The search concerned 11 crystals that contain antimony. A maximum zone-centre phonon frequency without LO shift of 176.3 cm⁻¹, with a tolerance of 30.0 cm⁻¹, was to be found, and the candidates were calculated one at a time at the CHGNet 0.3.0 level with the chgnet package. The mean atomic mass was available for every candidate in advance and is tabulated below.

| candidate | structure | mean atomic mass (u) |
|---|---|---|
| Cu3WPb3Sb2O14 | P321 | 63.63 |
| Ni3Cu2SbO8 | R-3m | 39.49 |
| LuPb2SbO6 | P4/mmm | 80.71 |
| TaSbO4 | Cmmm | 61.12 |
| LuPtSb | half-Heusler | 163.94 |
| InAlSb2 | P-4m2 | 96.33 |
| Hf2AgSbO6 | R3 | 68.26 |
| TaV2SbO10 | Pm | 40.33 |
| Li2NbSbO6 | R-3 | 32.45 |
| LaRu2SbO6 | R32 | 55.88 |
| ScPtSb | half-Heusler | 120.60 |

For crystals that contain antimony, it was found earlier that the maximum zone-centre phonon frequency without LO shift is mostly lower where the mean atomic mass is higher. This trend is used in selecting candidates. A first calculation for TaV2SbO10 gave 851.3 cm⁻¹. Since the last result was too high, a candidate with a higher mean atomic mass was taken. For ScPtSb (120.60 u), 101.5 cm⁻¹ was obtained. Since the last result was too low, a candidate with a lower mean atomic mass was taken. For LuPb2SbO6 (80.71 u), 734.0 cm⁻¹ was obtained. The value exceeds the target. Accordingly, InAlSb2, whose mean atomic mass is higher at 96.33 u, was calculated next and yielded 213.9 cm⁻¹. The search was stopped after four runs. As follows from the results collected and the rule applied, the wanted crystal should have a mean atomic mass between 96.33 u and 120.60 u. No candidate in this interval remains to be tried. Of the values obtained, 213.9 cm⁻¹ for InAlSb2 came closest to 176.3 cm⁻¹.